This memo records a search among 8 crystals of space group P3m1 for a mean nearest-neighbour distance of 2.432 Å within 0.030 Å, calculating one candidate at a time with PBE in the unnamed plane-wave code. The table below gives the mean atomic mass of every candidate, which is known beforehand.

| candidate | mean atomic mass (u) |
|---|---|
| Ni2Au4Pd3Sb3 | 132.5 |
| Mg3ZnHg2Se6 | 84.4 |
| FeCuTeO | 65.7 |
| Sn3C | 92.0 |
| Al2Ga3SbN6 | 39.1 |
| B2SbN | 39.3 |
| NbW2CN2 | 83.4 |
| MgZnCd4O6 | 52.9 |

Among crystals of space group P3m1, mean atomic mass and mean nearest-neighbour distance mostly rise together in earlier results: a higher mean atomic mass goes with a larger mean nearest-neighbour distance. The search uses this. Candidate 1: NbW2CN2. Result: 2.187 Å. The last value is too low. Moving to a higher mean atomic mass, the next candidate is Ni2Au4Pd3Sb3, with 132.5 u. It gives 2.594 Å. Since the value exceeds the target, Sn3C is chosen next for its lower mean atomic mass of 92.0 u. Result: 2.381 Å. Search closed without a match. The results so far and the search rule place the wanted crystal at a mean atomic mass between 92.0 u and 132.5 u. None of the untried candidates falls in that interval. Closest result: Sn3C, at 2.381 Å.